One at a time, candidates from 12 crystals with the rock-salt structure are calculated with PBEsol in the unnamed plane-wave code until one shows a lattice parameter a of 5.10 Å, within 0.06 Å. The mean atomic mass of each candidate is already known and is listed below.

```
candidate,mean atomic mass (u)
PrN,77.46
NbC,52.46
LiF,12.97
BN,12.41
BP,20.89
FeO,35.92
CsBr,106.41
MgO,20.15
ZnS,48.72
BaO,76.66
MoP,63.46
CrGe,62.31
```

Earlier results for crystals with the rock-salt structure show that those with a higher mean atomic mass mostly have a larger lattice parameter a. This relation guides the choice among the candidates.

The calculation for the first candidate, MgO, yields 4.21 Å. This is too low, so a crystal with a higher mean atomic mass comes next: NbC, with a mean atomic mass of 52.46 u. It gives 4.45 Å. Since the value is too low, PrN is chosen next for its higher mean atomic mass of 77.46 u. It yields 4.97 Å. Too low a result calls for a higher mean atomic mass. The choice falls on CsBr, whose mean atomic mass is 106.41 u, and it gives 7.20 Å. After four runs, the search closes without a crystal of the required kind. The rule applied throughout, together with the values obtained, points to a mean atomic mass between 77.46 u and 106.41 u, yet no remaining candidate lies in that range. Of the computed crystals, PrN comes nearest, with 4.97 Å.